Here we're looking for the thickness of a film with (100) faces that gives PdIrGe (P4/nmm) a density of states near the Fermi level of 0.62 states/eV per atom, within 0.02 states/eV per atom. The calculations are done with PBEsol in VASP 6.6.1. We can only run it at 3.8, 5.8, 7.7 and 9.6 Å, so those are the settings to pick from.

Our first run is at 3.8 Å, and it comes out at 1.04 states/eV per atom. Here the first run already used the outermost setting and landed too high. With only one side left to try, we take 5.8 Å, and the result is 0.83 states/eV per atom. Right direction, not enough. Next we try 7.7 Å, further along, and get 0.72 states/eV per atom. We're getting closer, but we need to go further. At 9.6 Å we get 0.62 states/eV per atom. This result meets the target within the tolerance, and with four runs made, we're finished.